At which biaxial strain in the (001) plane does the volume per atom of ScTaO4 (Cmc2_1) come to 13.109 Å³? The answer is found by calculations with SevenNet-l3i5 in SevenNet 0.13.0. A deviation of up to 0.030 Å³ is accepted. Runs are possible only at the following settings: 0, +1, +2 and +3 %.

At +1 %, the first run gives 13.288 Å³. The current value is too high. It is known that stretching a crystal usually gives it more volume. The search therefore moves to 0 %, which gives 13.099 Å³. This value lies within the tolerance. The search is complete after two runs.